Finding the strain along [001] under uniaxial stress that gives GaAlN2 (P-4m2) a desired minimum direct gap

For GaAlN2 (P-4m2), we searched for the strain along [001] under uniaxial stress that brings the minimum direct gap to 4.07 eV, allowing a deviation of 0.01 eV, using HSE06@PBE as implemented in GPAW. Structural relaxation was carried out separately, with PBE, ahead of these calculations. Runs are available at -3, -1.5, 0, +1.5 and +3 % and at no other settings.

At 0 %, the starting point, the result is 3.95 eV. This is too low. We needed a second point to see which direction helps and chose −1.5 %, which gives 4.01 eV. The linear estimate based on the last two runs is about −3.0 %. Running at −3 %, the nearest setting on offer, gives 4.07 eV. At −3 % we obtain 4.07 eV, close enough to 4.07 eV, and the search ends after three runs.